Here it is shown how one of 12 crystals that contain boron can be found with an elastic constant C33 within 8 GPa of 132 GPa. Each calculation is made with PET-OMat-S in UPET 0.3.1 and covers a single candidate.

For each candidate, the formation energy has been calculated before. The values are as follows.

| candidate | structure | formation energy (eV/atom) |
|---|---|---|
| In4BSb2P3 | R3m | 0.20 |
| B4As2PN | P-42m | 0.00 |
| Al3BSbP3 | P3m1 | -0.13 |
| YB2 | P6/mmm | -0.57 |
| InB3P4 | P-4m2 | -0.13 |
| Ti6AlBSb | P-6 | -0.44 |
| Ga4B3Sb7 | R3m | 0.24 |
| Ga3B2N5 | I-4m2 | -0.48 |
| ZrHf2B2C | P3m1 | -0.60 |
| AlB2Sb2As | P3m1 | 0.16 |
| GaB2Sb2As | P3m1 | 0.33 |
| Ce2Pt3Ru3B4 | P6/mmm | -0.52 |

In earlier results for crystals that contain boron, crystals with a higher formation energy mostly showed a lower elastic constant C33. Candidates are therefore picked with this trend in mind. The calculation is first made for Al3BSbP3, giving 186 GPa. The result lies above the target. For this reason B4As2PN is taken next, as its formation energy is higher (0.00 eV/atom). A value of 322 GPa is obtained. For B4As2PN, the result moved away from the target rather than towards it. It can be seen that formation energy is not the only thing that matters. The search is therefore carried on. A higher formation energy should bring the value down, so GaB2Sb2As is chosen, with 0.33 eV/atom. Its result is 136 GPa. The crystal that was sought has thus been found.